For HfO2 (P4_2/nmc), we want an ionisation energy of 6.28 eV (within 0.02 eV) and ask which thickness of a film with (100) faces gives it. Calculations with PBEsol in GPAW 26.7.0 with local orbitals were used to find out. Our choice was restricted to the settings we could actually run, which were 3.6, 7.1, 10.7 and 14.2 Å.

The first run, at 7.1 Å, gives 5.95 eV. This is lower than we want, and we need a second point to see which way to go. At 3.6 Å we get 6.29 eV. This meets the target of 6.28 eV within the tolerance, which ends the search.